A band gap of 1.308 eV, within 0.008 eV, was sought for SrSnO3 (Imma) by varying the strain along [100] under uniaxial stress. All runs were performed with AM05 in SIESTA. Before the present calculations, all structures had been relaxed using PBE. Calculations can be performed only at the following settings: 0, +0.8, +1.6 and +2.4 %.

Initially, a value of 1.393 eV was obtained at 0 %.
Since the first run, at the outermost setting, gave too high a value, only one direction was left open. Accordingly, +1.6 % was examined next, and 1.330 eV was obtained.
A linear estimate from the last two runs places the target near +2.16 %. The run was made at +2.4 %, the closest setting available, and gave 1.288 eV.
No setting was found to meet the target. Results for +1.6 % and +2.4 %, which are adjacent among the available settings, enclose 1.308 eV, yet both lie outside the tolerance. Linear interpolation places the target near +2.02 %. The closest result, 1.288 eV, was obtained for +2.4 %.